Which shear strain between [110] and [001] gives ZrC (rock salt) the wanted Fermi velocity

Target: a Fermi velocity of 5.632 ×10⁵ m/s, within 0.020 ×10⁵ m/s, for ZrC (rock salt). Setting varied: shear strain between [110] and [001]. Method: PBEsol in VASP. Only the settings 0, +1.12, +2.25 and +3.38 % can be computed.

A first calculation at +1.12 % returns 5.491 ×10⁵ m/s. This is too low, and a single run does not show which way to go. A second run at +3.38 % gives 5.326 ×10⁵ m/s. By a linear estimate the target lies at about -0.8 %. The run at 0 %, the nearest setting, gives 5.631 ×10⁵ m/s. This is within the tolerance, so the search ends.